Among 15 films with (001) faces, one with an ionisation energy of 6.178 eV to within 0.100 eV was sought. Candidates were calculated one at a time with PBEsol in GPAW 26.7.0.

Each candidate's band gap has been obtained in earlier calculations. The values are summarised in the following table.

| candidate | crystal structure | film | band gap (eV) |
|---|---|---|---|
| TiO2(001) | I4_1/amd | 16.7 Å | 1.41 |
| TaAlO4(001) | P2/c | 7.3 Å | 2.98 |
| NbInO4(001) | P2/c | 10.3 Å | 2.69 |
| BaMoS4(001) | I4_1/a | 12.2 Å | 1.13 |
| Mg2PbSe3(001) | – | 9 Å, Mg at the surface | 0.27 |
| RbCl(001) | rock salt | 9.8 Å | 4.81 |
| GeTe(001) | P4/nmm | 4.4 Å | 0.35 |
| Ge2Sn(001) | C2/m | 10.8 Å, H-capped | 0.50 |
| Rb2CuBr2Cl2(001) | Cmce | 10.7 Å | 0.29 |
| GeO2(001) | rutile | 11.6 Å | 0.65 |
| SiGeO4(001) | C2 | 6.3 Å | 2.88 |
| Ir2SbAsS2(001) | P2_1 | 5.9 Å | 0.42 |
| Li4PH(001) | I4_1/a | 12.1 Å | 1.26 |
| SiN2(001) | Pa-3 | 11.1 Å | 3.27 |
| ZrSiO4(001) | I4_1/a | 5.2 Å | 4.18 |

Among films with (001) faces, a larger band gap has mostly gone with a higher ionisation energy in earlier results, and the choice of candidates follows this trend.

The first candidate is Ge2Sn(001), with a calculated ionisation energy of 4.545 eV.

Since the value falls short, a candidate with a larger band gap comes next. That is NbInO4(001) (2.69 eV), which gives 6.781 eV.

As the value is above the target, TiO2(001) is chosen next for its smaller band gap of 1.41 eV, and it gives 6.239 eV.

This matches 6.178 eV within the tolerance, and the search ends with this crystal.